Adjusting the density of TiNbAl6 (C2/m) by biaxial strain in the (100) plane

At which biaxial strain in the (100) plane does TiNbAl6 (C2/m) have a density of 4.242 g/cm³, within 0.010 g/cm³? Calculations with LDA in VASP provide the answer. The calculations can only be run at the following settings: -2, -1, 0, +1 and +2 %.

At −1 %, the starting point, the result is 4.176 g/cm³.

As stretching a crystal usually lowers its density, and the present value is too low, the search moves towards −2 %. With this setting we obtain 4.246 g/cm³.

This agrees with the target within the tolerance, which concludes the search.

By interpolation between the runs, exactly 4.242 g/cm³ corresponds to about −1.94 %.